**Screening crystals of space group Pmm2 that contain nitrogen for a target band gap**

Among 9 crystals of space group Pmm2 that contain nitrogen, we search for one with a band gap of 0.385 eV within 0.070 eV, calculating each candidate separately with GFN1-xTB in tblite. For each candidate, the mean nearest-neighbour distance from earlier calculations is listed here.

| candidate | mean nearest-neighbour distance (Å) |
|---|---|
| B3SbN4 | 1.459 |
| B4AsN3 | 1.640 |
| GaB3PN3 | 1.564 |
| B4P3N | 1.795 |
| GaB3AsN3 | 1.580 |
| B8AsPN6 | 1.533 |
| AlB3PN3 | 1.561 |
| B2PN | 1.568 |
| B4As3N | 1.829 |

Here we rely on earlier results for crystals of space group Pmm2 that contain nitrogen, in which a larger mean nearest-neighbour distance mostly goes together with a larger band gap.

A first calculation on GaB3PN3 returns 0.772 eV.

Too high, then. Next is B8AsPN6, whose mean nearest-neighbour distance of 1.533 Å is smaller, and it yields 0.000 eV.

By a straight line through the two latest results, the target lies near a mean nearest-neighbour distance of 1.548 Å. Trying AlB3PN3 (1.561 Å) gives 0.681 eV.

After three runs, the search stops. Given the results and the guiding rule, the wanted crystal should have a mean nearest-neighbour distance between 1.533 Å and 1.561 Å, yet no candidate still untried lies in that range. Of all the crystals computed, AlB3PN3 came closest, with 0.681 eV.